This search asks which of 14 crystals that contain cadmium has a formation energy of −2.0124 eV/atom to within 0.0700 eV/atom. Candidates are calculated one by one with PBEsol, using the unnamed code. Earlier calculations give the mean nearest-neighbour distance for every candidate, as listed here.

```
candidate       structure  mean nearest-neighbour distance (Å)
Mg2CdHg3O6           C2/m                                 2.02
CdSO3              P2_1/m                                 1.69
MgCd3HgSe5             Cm                                 2.61
Ca3CdO4            P4/mmm                                 2.35
SrLi2CdSb2         Pmc2_1                                 2.90
ZnBe2Cd3Te6            P1                                 2.54
Cd2TeSe             P-4m2                                 2.69
Cd6Hg2Se5S3           R3m                                 2.76
CeCdPd              P-62m                                 2.87
BeCd2Se3               Cc                                 2.36
ZnCdTe2              P3m1                                 2.70
CdSe             wurtzite                                 2.63
CaMg2ZnCd2Se6          Cm                                 2.56
Cd3Pd          Cu3Au type                                 2.94
```

In earlier results for crystals that contain cadmium, a larger mean nearest-neighbour distance usually came with a higher formation energy. The search makes use of this.

The search begins with Ca3CdO4. Its calculated formation energy is −2.5629 eV/atom. The result is below the target. Next is CdSe, with a larger mean nearest-neighbour distance of 2.63 Å, which gives −0.5681 eV/atom. A linear estimate from the last two results places the target near a mean nearest-neighbour distance of 2.43 Å. The closest remaining candidate is BeCd2Se3, with 2.36 Å. It gives −0.6200 eV/atom. We did not find the crystal we were looking for. The results and the guiding rule narrow the mean nearest-neighbour distance down to the range from 2.35 Å to 2.36 Å, yet no untried candidate on our list sits inside it. Of everything computed, Ca3CdO4's value of −2.5629 eV/atom came closest.